This search determines the biaxial strain in the (0001) plane that brings the density of Li3In2 (R-3m) to 4.42 g/cm³, within 0.01 g/cm³. Calculations use r2SCAN and are performed in VASP. Runs are available only at the following settings: -1, -0.5, 0, +0.5 and +1 %.

The first run is made at +1 % and gives 4.33 g/cm³.

The current result is too low. It is known that stretching a crystal usually lowers its density. Accordingly, 0 % is chosen next. Result: 4.42 g/cm³.

This is within the tolerance, and the search ends.